**Tuning the lattice parameter c of AlGa3In2As6 (C2) through the share of As replaced by P**

To find the share of As replaced by P at which AlGa3In2As6 (C2) attains a lattice parameter c of 5.8468 Å, within 0.0100 Å, we performed a series of PBE calculations with VASP. Since runs are possible only at 0, 16.7, 50, 83.3 and 100 %, the answer is restricted to these values.

Starting at 50 %, we obtain 5.7697 Å.

The value is below the target, but a single point cannot reveal which way to move, so a further calculation at 83.3 % was performed. It gives 5.6904 Å.

Drawing a straight line through the last two points suggests that the target is reached at roughly 18 %. At the nearest available setting, 16.7 %, the calculation yields 5.8486 Å.

The result is thus within the tolerance, and the search concluded after three runs in total.

The following table reports each of these runs in turn, following the order in which they were performed.

| share replaced (%) | c (Å) |
|---|---|
| 50 | 5.7697 |
| 83.3 | 5.6904 |
| 16.7 | 5.8486 |